This page records a search among 11 crystals of space group C2/m for a band gap of 0.35 eV, with a tolerance of 0.06 eV. Each candidate is calculated in turn with r2SCAN in the unnamed code. Before these calculations, all structures had been relaxed using PBE.

The table below gives the mean atomic mass of each candidate, which is already known.

```
candidate   mean atomic mass (u)
FeNiPd2O4                  48.92
YSc7N8                     32.23
Pb6Te2SeS3                139.46
Zn6CdO7                    44.05
Li2TiCoO4                  23.08
NaY2ScS4                   46.75
MnGa2FeF10                 31.44
CsYAg8                    108.48
Al4Ir3                     97.80
TiO2                       26.62
Cd2Ni3Sn2                  91.19
```

Among crystals of space group C2/m, a higher mean atomic mass has mostly gone with a smaller band gap in earlier results. We use this to choose the next candidate.

1. The first candidate is NaY2ScS4, and its band gap comes out as 0.00 eV.
2. This is below the target, so we move to a crystal with a lower mean atomic mass, namely YSc7N8 (32.23 u), which gives 0.38 eV.

That matches the target of 0.35 eV, and the search stops after two runs.